Goal: find, among 12 crystals that contain nitrogen, a crystal with a band gap of 1.100 eV, within 0.100 eV. We run AM05 in SIESTA on one candidate at a time. The geometries come from an earlier relaxation with PBEsol. We start from the mean atomic mass of each candidate, which is already known:

| candidate | structure | mean atomic mass (u) |
|---|---|---|
| TiGe3N4O2 | P1 | 35.4 |
| InAlN2 | P3m1 | 42.5 |
| TaMoN | P4/nmm | 97.0 |
| VW7N8 | P3m1 | 90.6 |
| Ca3FeN3 | P6_3/m | 31.2 |
| ZrTiVN3 | Imm2 | 38.7 |
| HfTiNb2N4 | Pmm2 | 58.5 |
| Al2Ga3InN6 | P31m | 38.5 |
| MgSiN2 | Pna2_1 | 20.1 |
| GaInN2 | P3m1 | 53.1 |
| Sc3Al2N5 | C2/m | 25.9 |
| GeSn2N4 | P2_1/m | 52.3 |

Here's a helpful pattern: among crystals that contain nitrogen, the mean atomic mass and the band gap tend to move in opposite directions. A higher mean atomic mass mostly means a smaller band gap.

The first candidate is GeSn2N4, which gives 0.600 eV.

Too low. Next is InAlN2, whose mean atomic mass is lower at 42.5 u, and it gives 1.076 eV.

This crystal fits, and the search ends after two runs.